## Matching a wanted density within crystals that contain gold

This search looks among 15 crystals that contain gold for one whose density equals 14.89 g/cm³, within 0.30 g/cm³. Candidates are calculated one after the other with PBEsol in the unnamed plane-wave code.

The candidates are listed below together with their mean atomic mass, which does not need to be calculated.

\begin{tabular}{lrr}
\hline
candidate & structure & mean atomic mass (u) \\
\hline
Al2Au & Fm-3m & 83.64 \\
AuW & zinc blende & 190.41 \\
Ag3Au & Cu3Au type & 130.15 \\
Cu2Au & I4/mmm & 108.02 \\
NiCuAu & P3m1 & 106.40 \\
NaAuO2 & C2/m & 62.99 \\
Al3Au & P4/mmm & 69.48 \\
AgAu & WC type & 152.42 \\
TiAu4 & I4/m & 167.15 \\
TiAu & Pmma & 122.42 \\
MnAu & CsCl type & 125.95 \\
Be5Au & F-43m & 40.34 \\
MnAu2 & I4/mmm & 149.63 \\
ScAu & CsCl type & 120.96 \\
CuAu & R-3m & 130.26 \\
\hline
\end{tabular}

Earlier results for crystals that contain gold show that those with a higher mean atomic mass mostly have a higher density. The next candidate is chosen with this in mind.

The first candidate is Be5Au, with a calculated density of 7.18 g/cm³.

The last result falls short of the target, so CuAu is calculated next, with a higher mean atomic mass of 130.26 u. It gives 14.94 g/cm³.

With this result inside the tolerance, the crystal is identified, and the workflow stops after two runs.